This search covers 13 crystals that contain magnesium. The goal is a mean nearest-neighbour distance of 2.117 Å within 0.040 Å, and candidates are calculated one after another using WC in ABINIT. The mean atomic mass is already known for every candidate and is listed below.

\begin{tabular}{lrr}
\hline
candidate & structure & mean atomic mass (u) \\
\hline
MgAgF3 & cubic perovskite & 37.8 \\
MgIn & P4/mmm & 69.6 \\
YMg & CsCl type & 56.6 \\
MgO & rock salt & 20.2 \\
RbMgF3 & cubic perovskite & 33.4 \\
MgBe2P2 & P-3m1 & 20.9 \\
CsMgF3 & cubic perovskite & 42.8 \\
MgAl & R-3m & 25.6 \\
Ca2MgO3 & P-3m1 & 25.4 \\
Ba2MgO3 & P-3m1 & 57.8 \\
KMgF3 & cubic perovskite & 24.1 \\
MgBe2N2 & P-3m1 & 14.1 \\
MgAg3 & Cu3Au type & 87.0 \\
\hline
\end{tabular}

For crystals that contain magnesium, previous results indicate that the mean nearest-neighbour distance mostly rises with the mean atomic mass: a higher mean atomic mass tends to mean a larger mean nearest-neighbour distance. The choice of candidate follows this trend. The calculation for Ba2MgO3, our first candidate, returns 2.517 Å. That is above the target, so the next candidate should have a lower mean atomic mass: MgAgF3, whose mean atomic mass is 37.8 u. It gives 2.121 Å. That meets the requirement, and this crystal is the one the search was after. The search took two runs.